# Tuning the minimum direct gap of GaIn3Se4 (single layer) by biaxial strain in its plane

Runs with PBEsol in VASP determine at which biaxial strain in its plane the minimum direct gap of GaIn3Se4 (single layer) comes to 1.239 eV, within 0.060 eV. No settings other than 0, +1, +2 and +4 % are available for runs.

At 0 % the result is 1.712 eV. Because the first run, at the end of the range, already came out too high, the search moves to the remaining side and continues with +1 %: 1.532 eV. A linear estimate through the last two results gives about +2.6 %. Nearest available is +2 %: 1.362 eV. Going further, to +4 %, gives 1.059 eV. Between the neighbouring settings +2 % and +4 % the result passes 1.239 eV without either coming within the tolerance. The nearest result is 1.362 eV, for +2 %. A straight line between the two gives the target at about +2.8 %.